# Mean nearest-neighbour distance of SmHfSi (I4/mmm) as a function of pressure

Using the unnamed code with PBE, we search for the pressure that brings the mean nearest-neighbour distance of SmHfSi (I4/mmm) to 2.9165 Å within 0.0020 Å. Calculations are available only at 0, 2, 3 and 4 GPa.

A first calculation at 0 GPa yields 2.9385 Å.

The value is too high. Since pressure usually brings the atoms closer together, the next setting is 2 GPa, which gives 2.9173 Å. This is within tolerance, and the search ends.